**Thickness of a film with (100) faces at which Li3PSe2S2 (P-42_1m) attains the wanted band gap**

The thickness of a film with (100) faces at which the band gap of Li3PSe2S2 (P-42_1m) reaches 1.949 eV within 0.030 eV is sought. It is determined by PBE calculations with GPAW 26.7.0. Calculations can be carried out only at 6.2, 9.2, 12.3 and 15.4 Å.

Starting at 6.2 Å, the result is 2.449 eV.

A result above the target was obtained at the very first setting, which lay at one end of the range. Only one direction was therefore left open, and 12.3 Å was run next, giving 1.948 eV.

The target of 1.949 eV is thus met within the tolerance, and the search is concluded after two runs.